Among 13 crystals with the Heusler structure, one with a maximum atomic spin moment of 1.99 μB is sought. The tolerance is 0.10 μB. Candidates are calculated one after the other with PBEsol in SIESTA 5.4.2. The table below shows the density of states near the Fermi level for each candidate. These values come from earlier calculations.

| candidate | DOS within 0.2 eV of the Fermi level (states/eV per atom) |
|---|---|
| FeRu2Sn | 0.635 |
| CoAu2Sn | 1.379 |
| CrCo2Ge | 0.618 |
| NbMn2Al | 0.745 |
| NiPt2Ru | 1.294 |
| AlFe2Mo | 0.877 |
| LaTiPt2 | 1.301 |
| CrAlRu2 | 0.801 |
| MnAlAu2 | 0.393 |
| LiMnPd2 | 0.275 |
| MnAlNi2 | 0.659 |
| MnGaRh2 | 0.655 |
| MnAu2Sn | 0.295 |

The candidates are crystals with the Heusler structure. For such crystals with the Heusler structure, earlier results link a higher density of states near the Fermi level with a smaller maximum atomic spin moment in most cases. The choice relies on this link. The search starts with NbMn2Al. The result is 1.19 μB. That is too low. The next candidate has a lower density of states near the Fermi level. It is CrCo2Ge, with a density of states near the Fermi level of 0.618 states/eV per atom. It gives 2.03 μB. The match is found. The search ends here, after two runs.